## Finding the biaxial strain in the (11-20) plane that gives In3Ni2 (P-3m1) the wanted volume per atom

Using UPET with PET-OMAD-S, I searched for the biaxial strain in the (11-20) plane at which the volume per atom of In3Ni2 (P-3m1) comes to 17.561 Å³, within 0.030 Å³. The runs are limited to the following settings: -1, 0, +1 and +2 %.

At 0 % the result is 17.365 Å³. The value so far is too low. Since stretching a crystal usually gives it more volume, the next run goes to +2 %, which gives 17.746 Å³. The last two runs, joined by a straight line, hit the target at roughly +1.0 %. +1 % is the nearest setting I can use, and it gives 17.558 Å³. Good enough. The search ends here, after three runs in total.